Screening of crystals of space group R-3c that contain oxygen for a target maximum zone-centre phonon frequency without LO shift

Calculations with SevenNet-0 in SevenNet 0.13.0 were performed for one candidate at a time, to identify which of 12 crystals of space group R-3c that contain oxygen has a maximum zone-centre phonon frequency without LO shift of 626 cm⁻¹ within 8 cm⁻¹. The mean atomic mass of each candidate, known beforehand, is listed below.

| candidate | mean atomic mass (u) |
|---|---|
| LuYO3 | 62.4 |
| Y2O3 | 45.2 |
| Tl2O3 | 91.4 |
| GdGaO3 | 55.0 |
| LiTaO3 | 47.2 |
| YTiO3 | 37.0 |
| In2O3 | 55.5 |
| NiBiO3 | 63.1 |
| CuBiO3 | 64.1 |
| Ga2O3 | 37.5 |
| ScInO3 | 41.6 |
| Rb3AgO2 | 66.0 |

Among crystals of space group R-3c that contain oxygen, a higher mean atomic mass has mostly gone with a lower maximum zone-centre phonon frequency without LO shift in earlier results, and the selection was made accordingly.

The search starts with Tl2O3, which gives 492 cm⁻¹. Too low. Moving to a lower mean atomic mass, the next candidate is Rb3AgO2 (66.0 u), which yields 490 cm⁻¹. Rb3AgO2 moved the result away from the target. The mean atomic mass thus does not fully govern the outcome, and the search was continued. To raise the result, a candidate with a lower mean atomic mass was selected: LiTaO3, with 47.2 u. It gives 870 cm⁻¹. Connecting the last two results by a straight line gives a mean atomic mass of about 59.3 u for the target. The next candidate, LuYO3 (62.4 u), gives 626 cm⁻¹. This crystal meets the criterion, and the search stops here.